For WSnO5 (Pm), we look for the biaxial strain in the (010) plane giving a density of 6.312 g/cm³, accepting results within 0.010 g/cm³. The calculations use PBE in SIESTA. The permitted settings are fixed at 0, +0.75, +1.5 and +2.25 %, and no other values can be requested.

The search begins with a run at 0 %. The result is 6.551 g/cm³. Because stretching a crystal usually lowers its density and the current value is too high, the workflow selects +1.5 % as the next setting. It returns 6.386 g/cm³. The last two runs, joined by a straight line, point to about +2.17 %. Running at the nearest available setting, +2.25 %, gives 6.309 g/cm³. As this falls within the tolerance, the search is complete after three runs.